To find which of 10 crystals of space group Pm-3m reaches a maximum zone-centre phonon frequency without LO shift of 303.5 cm⁻¹, to within 20.0 cm⁻¹, the candidates go through MACE-MPA-0 calculations in MACE one at a time. From earlier calculations, the volume per atom of each candidate is already known:

| candidate | volume per atom (Å³) |
|---|---|
| La3ScN | 27.553 |
| Ca3ZnO | 22.810 |
| InNi3N | 11.696 |
| LiNi3C | 10.596 |
| ScSn3N4 | 13.985 |
| Y3GaO | 20.936 |
| TaMo3C4 | 10.678 |
| Ba3SbN | 33.925 |
| Sr7CaSn8O24 | 13.824 |
| Mg3InB | 19.418 |

Among crystals of space group Pm-3m, a larger volume per atom has mostly gone with a lower maximum zone-centre phonon frequency without LO shift in earlier results, and the search uses this to pick candidates.

1. First up is Mg3InB, which gives 503.6 cm⁻¹.
2. That is too high, so the next candidate should have a larger volume per atom: La3ScN, at 27.553 Å³. It gives 187.3 cm⁻¹.
3. A linear estimate from the last two results points to a volume per atom near 24.564 Å³. The closest remaining candidate is Ca3ZnO, with 22.810 Å³, and its result is 244.4 cm⁻¹.
4. That is too low, so the next candidate should have a smaller volume per atom: Y3GaO, at 20.936 Å³. It gives 377.9 cm⁻¹.

Across four runs, the results and the guiding rule narrowed the likely volume per atom of the wanted crystal to between 20.936 Å³ and 22.810 Å³. Yet the list of untried candidates holds none in that range. The search therefore closes with Ca3ZnO as the closest result, at 244.4 cm⁻¹.